This part looks for the pressure that gives CsGaSeO (Pmm2) a density of 4.887 g/cm³, within 0.020 g/cm³. All runs use SevenNet-l3i5 in SevenNet 0.13.0. We can only run the calculation at 0, 1, 2 and 4 GPa.

The first run, at 0 GPa, gives 4.742 g/cm³.
With the value too low at this point, the physics helps: pressure raises the density. Following that, the next setting is 1 GPa, which gave 4.874 g/cm³.
With that, the result is within the tolerance and the search is done.